The task is to find the share of Ru replaced by Cu at which the volume per atom of ScRu (CsCl type) reaches 16.52 Å³, within 0.03 Å³, using PET-OMAD-S calculations in UPET 0.3.1. Only the settings 0, 25, 50, 75 and 100 % were available for the runs.

The search begins at 25 %, with a result of 15.97 Å³. Since the value is below the target and a single run gives no direction, a second run follows at 0 %, giving 15.84 Å³. The wrong direction was taken, so 75 %, on the other side, is tried next. It yields 16.32 Å³. That step was in the right direction yet too small. Going further, to 100 %, gives 16.53 Å³. That run, at 100 %, reaches 16.53 Å³ and so meets the target. In total, four runs were needed. Exactly 16.52 Å³ would, by interpolation between the runs, correspond to about 98.8 %.